# A search among crystals of three elements for a given minimum direct gap: progress report

Among 17 crystals of three elements, we want one with a minimum direct gap of 1.042 eV, accepting a deviation of up to 0.100 eV. The candidates are run one by one with r2SCAN in the unnamed code.

We start from the formation energy of each candidate, which earlier calculations provide:

```
candidate          formation energy (eV/atom)
Ti2Sn3O10 (Cmm2)                        -2.42
MgZn4Te5 (R3m)                          -0.65
Mg4BeSe5 (I-4)                          -1.34
ZrZnO3 (R-3)                            -2.78
ZrSO (P4/nmm)                           -2.79
BaSrO4 (I422)                           -1.88
AlIn4Sb5 (Cm)                           -0.24
Cd3Br4F2 (I4/mmm)                       -1.45
LuVO4 (I4_1/a)                          -3.23
Si4GeC (P-1)                             0.10
Sr3MgO4 (P4/mmm)                        -2.79
InAlN2 (P-6m2)                          -0.46
HfTi3O8 (C222)                          -3.42
HgPbTe2 (P-4m2)                         -0.19
AuBS2 (P3m1)                             0.07
Zr2N2O (C2/m)                           -2.35
W3TeO12 (Pmm2)                          -1.93
```

Within crystals of three elements, earlier results link a higher formation energy to a smaller minimum direct gap in most cases. This relation shapes the choice of candidates.

1. Our first calculation was for InAlN2. Its minimum direct gap is 1.774 eV.
2. Too high. We therefore moved to a higher formation energy and took Si4GeC, with 0.10 eV/atom. It yields 0.842 eV.
3. From a linear estimate through the last two points, the target corresponds to a formation energy near -0.02 eV/atom. The closest candidate left is AuBS2, at 0.07 eV/atom, which yields 1.013 eV.

The target is reached by AuBS2, at 1.013 eV. In total the search took three runs.